For TaNbP2 (Imm2), we look for the share of P replaced by As that gives a lattice parameter a of 3.3364 Å, accepting a deviation of 0.0010 Å. The runs are done with the unnamed plane-wave code at the PBE level. Each run must use one of the settings 0, 6.25, 12.5 and 25 %. Other settings are not available.

We begin with 6.25 %, which yields 3.3299 Å. The value is below the target. A single run does not show the direction, so we try 0 % next and obtain 3.3239 Å. Drawing a straight line through the last two results, we expect the target near 13.0 %. The closest setting we can use is 12.5 %. It gives 3.3366 Å. With this, the target of 3.3364 Å is met within the tolerance, and the search stops.